For LuNiSb (half-Heusler), runs with LDA in GPAW search for the share of Lu replaced by Y that brings the density to 10.353 g/cm³, within 0.100 g/cm³. At settings other than 0, 25, 50, 75 and 100 %, no runs can be done.

With 75 % as the starting point, the value is 8.198 g/cm³.

With the value below target and no direction yet known, a run at 25 % follows and yields 9.629 g/cm³.

Since the last step fell short, the next run goes further, to 0 %, and gives 10.373 g/cm³.

The target of 10.353 g/cm³ is met within the tolerance, and the search is complete after three runs.

Between the runs, an interpolation places exactly 10.353 g/cm³ at about 0.7 %.